The lattice parameter a of Sn2Pb2Se3S (I4/mmm) should come to 5.9991 Å, give or take 0.0030 Å. We vary the pressure and compute the lattice parameter a with r2SCAN in the unnamed plane-wave code. Calculations exist for 0, 0.5, 1, 1.5 and 2 GPa and for no other settings.

Starting at 0 GPa yields 6.0509 Å. So far the result is too high. We know that pressure usually shortens the lattice parameters. This points to 1 GPa, which gives 6.0148 Å. A straight line through the last two points gives about 1.43 GPa. The nearest available setting is 1.5 GPa. It yields 5.9979 Å. The value is close enough. The search ends after three runs.